**Biaxial strain in the (0001) plane required for a target volume per atom in GeTe (R3m)**

Calculations with PBE, carried out in the unnamed code, were used to determine the biaxial strain in the (0001) plane at which the volume per atom of GeTe (R3m) equals 28.824 Å³ within 0.030 Å³. Results exist for the settings 0, +0.75, +1.5 and +2.25 % only. Intermediate settings were not computed.

The search begins at 0 %, where the result is 28.162 Å³. As stretching a crystal usually gives it more volume, and the value obtained so far was too low, the search continued with +1.5 %. The result was 28.596 Å³. From the last two points, a linear estimate puts the target at roughly +2.29 %. The nearest setting is +2.25 %, where the result is 28.820 Å³. This meets the target: at +2.25 %, the value is 28.820 Å³.